The minimum direct gap of GaIn3Se2S2 (P3m1) as a function of pressure

At which pressure does the minimum direct gap of GaIn3Se2S2 (P3m1) come to 0.586 eV, within 0.010 eV? We answer this with PBE+D3(BJ) calculations in the unnamed code. Calculations are available only at 0, 1.5, 3 and 6 GPa.

We begin at 1.5 GPa, which gives 0.610 eV. The result lies above the target. To establish the direction, a second run at 0 GPa is needed, and it gives 0.586 eV. This value falls within the tolerance, and no further runs are needed.